# Searching crystals that contain bromine for a wanted volume per atom

Among 11 crystals that contain bromine, we look for a volume per atom of 40.761 Å³. Anything within 0.800 Å³ will do. The volume per atom comes from r2SCAN calculations in GPAW, done for one candidate after another.

The table below lists the mean atomic mass of each candidate. These values are already known.

| candidate | structure | mean atomic mass (u) |
|---|---|---|
| RbPbBr3 | cubic perovskite | 106 |
| Cu2HgBr4 | I-42m | 92 |
| CsSnIBrCl | P4/mmm | 99 |
| CsLiBr2 | P4/nmm | 75 |
| Zn2AsBr | R-3m | 71 |
| CsGeIBr2 | Amm2 | 98 |
| Cs2IBr | Heusler | 118 |
| Cs2SnPbBr6 | I4/mmm | 107 |
| Cu2AgBr3 | Cmcm | 79 |
| NaBrO3 | R3m | 30 |
| Na3LiBr4 | Pm-3m | 49 |

Among crystals that contain bromine, a higher mean atomic mass mostly goes with a larger volume per atom. This guides our choice.

We start with RbPbBr3. The result is 41.575 Å³. Above the target, so the next candidate should have a lower mean atomic mass. CsSnIBrCl, at 99 u, gives 40.983 Å³. We have found the crystal we were looking for. The search is over.